### Matching a target density within a set of crystals of space group I-4m2

Goal: a density of 3.612 g/cm³, within 0.200 g/cm³. Candidates: 11 crystals of space group I-4m2. Method: PBE in the unnamed plane-wave code, one candidate per run.

Each candidate has a known mean atomic mass, as follows:

```
candidate,mean atomic mass (u)
Mg2CdS3,42.9
InAs,94.9
La2NbO5,56.3
Al2B3P5,24.1
In8H,102.2
Ga3B2As5,60.5
InP,72.9
MgCd2Te3,105.3
InSb,118.3
HgTe,164.1
Ga2B3As5,54.6
```

Earlier results for crystals of space group I-4m2 show that a higher mean atomic mass mostly goes with a higher density. This guides the choice.

We start with Mg2CdS3. The result is 2.961 g/cm³.

The result is below the target. Next: a crystal with a higher mean atomic mass, namely La2NbO5 (56.3 u). Result: 6.551 g/cm³.

A straight line through the last two results puts the target at a mean atomic mass of about 45.3 u. Of the remaining candidates, Ga2B3As5 comes nearest (54.6 u). It gives 5.207 g/cm³.

Result: no match. By the search rule and the data so far, the mean atomic mass should lie between 42.9 u and 54.6 u. The remaining candidates all fall outside this range. Closest result: Mg2CdS3, with 2.961 g/cm³.